## Finding the biaxial strain in the (0001) plane that sets the density of BiSb3Te6 (R3m)

The aim is to find the biaxial strain in the (0001) plane at which BiSb3Te6 (R3m) has a density of 7.311 g/cm³ within 0.020 g/cm³, using LDA calculations in CP2K 2026.2. Runs are available only at -4.5, -3, -1.5 and 0 %.

We begin at 0 % and obtain 6.996 g/cm³. Because stretching a crystal usually lowers its density, a value that is too low calls for a move toward -3 %. That run gives 7.192 g/cm³. A linear estimate from the last two runs puts the target near -4.8 %. The closest setting available is -4.5 %, and it yields 7.306 g/cm³. The result matches the target of 7.311 g/cm³ within the tolerance, so the search stops after three runs.